### Which of the sheets that contain aluminium meets a set minimum direct gap

Among 8 sheets that contain aluminium, we look for a minimum direct gap of 2.3 eV within 0.1 eV. Candidates are run one after another with r2SCAN+D3(BJ) in GPAW.

Earlier calculations give the mean nearest-neighbour distance of each candidate, listed below.

| candidate | form | mean nearest-neighbour distance (Å) |
|---|---|---|
| AlGaTe2 | 2 layers | 2.5735 |
| Al2TeSe | single layer | 2.5475 |
| AlSe | 4 layers | 2.4520 |
| AlCl3 | single layer | 2.3242 |
| Al2SeS | parallel, Se over a hollow | 2.3777 |
| AlTe | single layer | 2.6037 |
| ScAlSe3 | single layer | 2.4465 |
| Al2GaTe3 | single layer | 2.5754 |

Earlier results for sheets that contain aluminium show that those with a larger mean nearest-neighbour distance mostly have a smaller minimum direct gap. This guides the choice of candidates. A first run on AlSe yields 2.6 eV. The value lies above the target. Next is Al2TeSe, whose mean nearest-neighbour distance of 2.5475 Å is larger, and it gives 2.5 eV. Above target, so we choose a larger mean nearest-neighbour distance. AlGaTe2 (2.5735 Å) gives 2.3 eV. Here the search ends, since this is the crystal that was looked for.